I want to find the strain along [1-100] under uniaxial stress at which MoS2 (P6_3/mmc) has a minimum direct gap of 1.847 eV, within 0.007 eV. For this, I run LDA calculations in CP2K 2026.2. My calculations are restricted to the settings -1.6, -0.8, 0, +0.8 and +1.6 %, so I cannot evaluate any value in between.

Run 1 is at 0 %. It gives 1.776 eV. With the value below the target and only one run done, I probe at +0.8 %. The result is 1.740 eV. I estimate the target at about −1.58 % with a straight line through the previous two runs. Running at −1.6 %, the nearest setting, I obtain 1.849 eV. That meets the target of 1.847 eV within the tolerance, and the search ends after three runs.